Determination of the biaxial strain in the (110) plane at which TaN (I4_1md) attains a prescribed volume per atom

The following question is considered: at which biaxial strain in the (110) plane is a volume per atom of 10.672 Å³ obtained for TaN (I4_1md), within 0.010 Å³? It is answered by calculations with r2SCAN in VASP 6.6.1. The settings open to calculation are restricted to -1.5, -1, -0.5 and 0 %.

At 0 %, the first run yields 10.823 Å³. The value obtained so far is too high. Since stretching a crystal usually gives it more volume, the next run is made at -1 %, which gives 10.665 Å³. With this result the target of 10.672 Å³ is reached within the tolerance, and the search is ended.